This entry finds the biaxial strain in the (001) plane at which the density of CdF2 (fluorite) reaches 6.364 g/cm³, within 0.010 g/cm³. Calculations with PBEsol in Quantum ESPRESSO 7.5 supply each value. Only the settings -1.6, -0.8, 0, +0.8 and +1.6 % are available for this search.

The first run, at -1.6 %, gives 6.492 g/cm³.

The value so far is too high. Since stretching a crystal usually lowers its density, the search moves to 0 %, which gives 6.369 g/cm³.

This meets the target of 6.364 g/cm³ within the tolerance, so no further run follows.